The question here is which share of Si replaced by Ge gives Si3N4 (Fd-3m) a mean nearest-neighbour distance of 1.9266 Å, within 0.0060 Å. It is answered by a series of PBEsol calculations in VASP. Calculations are available only at the settings 0, 16.7, 50, 83.3 and 100 %.

The first run, at 16.7 %, gives 1.8172 Å.

Since the result is too low and its dependence on the setting is not yet known, a second calculation is made at 0 %, giving 1.8067 Å.

The change went the wrong way. A calculation on the other side, at 50 %, yields 1.8841 Å.

The last two results, joined by a straight line, point to about 77 %. Since the nearest available setting is 83.3 %, the next run is made there. It gives 1.9065 Å.

The value moved toward the target without reaching it. Continuing in the same direction, a run at 100 % gives 1.9244 Å.

That result is within the tolerance, and the search is complete after five runs.